## Screening films with (10-10) faces by maximum atomic spin moment

We search among 9 films with (10-10) faces for one with a maximum atomic spin moment of 1.827 μB within 0.090 μB, computing one candidate after the other with PBEsol in VASP. We start from the density of states near the Fermi level of the candidates, which earlier calculations provide and the following table shows.

| candidate | crystal structure | film | DOS within 0.2 eV of the Fermi level (states/eV per atom) |
|---|---|---|---|
| Nb4V2C3(10-10) | – | 8 Å, V at the surface | 0.8 |
| Mn3FeTe4(10-10) | P-3m1 | 7.1 Å | 0.8 |
| Co(10-10) | hcp | 10.6 Å | 0.9 |
| FePd(10-10) | NiAs type | 9.3 Å | 0.8 |
| CoAg(10-10) | R-3m | 3.9 Å | 1.7 |
| CrSb(10-10) | NiAs type | 10.3 Å | 0.5 |
| TiCoGe(10-10) | P-62m | 21.1 Å | 0.8 |
| NiPd(10-10) | P-3m1 | 4.6 Å | 1.9 |
| Ti2Cr2BiSb3(10-10) | – | 14 Å, Bi at the surface | 0.6 |

Earlier results on films with (10-10) faces guide the search. In that group, crystals whose density of states near the Fermi level is higher mostly have a smaller maximum atomic spin moment.

The search begins with NiPd(10-10) and obtains 0.820 μB. The value lies below the target, so the next candidate has a lower density of states near the Fermi level: CoAg(10-10) at 1.7 states/eV per atom, giving 1.909 μB. The result satisfies the target 1.827 μB, so the search ends here. It takes two runs.